Using VASP 6.6.1 and PBE, we search for the biaxial strain in the (100) plane at which Ta2O5 (Pmmn) reaches a mean nearest-neighbour distance of 1.9138 Å within 0.0020 Å. Calculations are available only at the following settings: -0.75, 0, +0.75 and +1.5 %.

A first calculation at -0.75 % returns 1.9428 Å. Our first choice was an extreme setting, and it produced a value that is too high. Only one side of the range is left to search. Running +0.75 % gives 1.9141 Å. With this result inside the tolerance, the search ends after two runs.